Here is how I looked for the biaxial strain in the (010) plane that brings the mean nearest-neighbour distance of ZnGeN2 (Pna2_1) to 1.9266 Å, within 0.0010 Å. All runs used PBE in VASP. Keep in mind that the calculations can only be done at -2.4, -1.2, 0, +1.2 and +2.4 %.

The first run, at 0 %, gave 1.9194 Å. With the current value too low, and given that stretching a crystal usually moves its atoms apart, the sensible next step was +1.2 %. It produced 1.9266 Å. That was close enough, so the search ended after two runs.